## Setting the ionisation energy of GaSe (P6_3/mmc) by varying the number of layers

Which number of layers gives GaSe (P6_3/mmc) an ionisation energy of 5.9 eV, allowing 0.1 eV? The answer comes from calculations with PBE+D3(BJ), run in GPAW 26.7.0. Runs can only be done at 1, 2, 3 and 4 layers. Nothing in between is available.

The first run, at 2 layers, gives 5.5 eV.

The first value lies below the target. Which way to move is not yet known, so a second run follows at 3 layers, with 5.3 eV.

Moving in the opposite direction, to 1 layer, gives 5.9 eV.

This meets the tolerance, which ends the search after three runs.

All runs from this section appear below in the order of calculation.

```
layers	ionisation energy (eV)
2	5.5
3	5.3
1	5.9
```